Search among crystals of space group P1 for a target band gap

Among 13 crystals of space group P1, I searched for one with a band gap within 0.200 eV of 10.463 eV, calculating the candidates one at a time with GLLB-SC in GPAW. For the structures I relied on a prior relaxation with r2SCAN.

The mean atomic mass of each candidate is already known and is listed below.

```
candidate     mean atomic mass (u)
Ta2SbAsO8                    57.21
Ga2TeSe2                     85.00
CdHg5Te6                    156.75
Zr3HfO8                      48.35
SiO2                         20.03
Zn2CdHg2PbS6                 86.99
Si5Ge7N16                    31.18
ZnCd6HgSe8                   98.26
Ba4Sn3PbS8                   85.57
CdHg5S6                     108.98
Zn3Cd2HgS6                   67.83
SiGeSnO6                     35.05
Zn4SiGeSn2N8                 44.48
```

I relied on a trend seen in earlier results for crystals of space group P1: where the mean atomic mass is higher, the band gap mostly falls. A first run for Zn2CdHg2PbS6 gives 1.532 eV. The result lies below the target, so the next candidate was SiO2, with a lower mean atomic mass of 20.03 u. Its result is 10.421 eV. This crystal is the one I was looking for.